Task: find the biaxial strain in the (0001) plane at which Sr6GaN5 (P6_3/mcm) has a band gap of 0.30 eV ± 0.01 eV, using PBEsol in VASP 6.6.1. Runs can be done only at 0, +1, +2 and +3 %.

At 0 %, the first result is 0.24 eV.

An extreme setting was tried first. Its result falls short of the target, which leaves settings on one side only. Next: +2 %, with 0.30 eV.

The result is close enough to 0.30 eV, and the search ends here.